**Finding the thickness of a film with (11-20) faces that gives NbMoAs2 (P-6m2) a chosen surface energy**

At which thickness of a film with (11-20) faces does the surface energy of NbMoAs2 (P-6m2) reach 1.212 J/m², within 0.002 J/m²? Calculations with PBEsol in VASP answer this. We are restricted to the settings 4.8, 6.3, 7.9 and 9.5 Å, since these are the only ones for which calculations can be run.

Starting at 4.8 Å, we find 1.207 J/m². A value that is too low at the very edge of the range leaves only one side to search. Of the settings on that side, 7.9 Å comes next. It gives 1.408 J/m².

Since the target falls between the results at 4.8 Å and 7.9 Å, we choose 6.3 Å, which lies between them, and obtain 1.213 J/m². This lies within the tolerance of the target, so the search ends after three runs.